**Matching a target Debye temperature within crystals of space group P4/mmm**

A crystal is sought among 13 crystals of space group P4/mmm whose Debye temperature lies within 10 K of 294 K. The candidates are calculated in turn with PET-OMAD-S, run in UPET. For all candidates the mean atomic mass is known in advance:

```
candidate	mean atomic mass (u)
Sc2CuRu	64
K4SeS	45
Ti2BeRu	51
Ti2Ru3Mo	82
SrCa	64
Sc2AlGaN4	30
Ba2TeSe	120
CaCdO2	46
Co2IrSi3	66
LuBi2BrO4	92
LuYTl6	186
CaLa	89
Ti2RuMo	73
```

For crystals of space group P4/mmm, earlier results suggest that a higher mean atomic mass usually comes with a lower Debye temperature, so the choice follows that trend. The first candidate is Ti2Ru3Mo. Its Debye temperature comes out as 445 K. The result is above the target. The next candidate should have a higher mean atomic mass, and Ba2TeSe (mean atomic mass 120 u) gives 183 K. The last two points, taken on a straight line, give about 104 u as the mean atomic mass for the target. The nearest remaining crystal is LuBi2BrO4, at 92 u, and it yields 291 K. This crystal is the one sought, and the search ends.